In this exercise, the minimum optical phonon frequency of 13 crystals that contain lithium is calculated candidate by candidate with PBEsol in GPAW 26.7.0, until one is found at 94 cm⁻¹ within 5 cm⁻¹. The bulk modulus of each candidate is known from earlier calculations and is listed in the following table.

```
candidate,structure,bulk modulus (GPa)
NaLiS2,C2/m,30.6
CsLiTe,P4/nmm,17.5
LiAlCd2Te4,I-42m,35.3
Li3Sb,P6_3/mmc,30.1
KLiSe,P4/nmm,26.6
LiInSe2,P3m1,31.4
LiAlGe,half-Heusler,60.1
Li2AlAg,Heusler,49.0
LiPd2Sn,Heusler,125.3
Li2ZnIr,F-43m,95.1
LiYTe2,R-3m,36.8
LiMgSb,P6_3mc,33.5
LiZnPTe4,I-4,19.7
```

Since earlier results for crystals that contain lithium show that a higher bulk modulus mostly accompanies a higher minimum optical phonon frequency, we let the bulk modulus guide the choice. The first candidate is Li2AlAg. Its minimum optical phonon frequency comes out as 136 cm⁻¹. This is too high, so a crystal with a lower bulk modulus is taken next: NaLiS2, with a bulk modulus of 30.6 GPa. It gives 117 cm⁻¹. As the result is too high, we proceed to LiZnPTe4, whose bulk modulus of 19.7 GPa is lower. The calculation gives 31 cm⁻¹. Joining the last two results by a straight line, we expect the target at a bulk modulus of roughly 27.7 GPa. Among the candidates left, KLiSe (26.6 GPa) is nearest, and its result is 92 cm⁻¹. This meets the requirement, and the search is complete after four runs.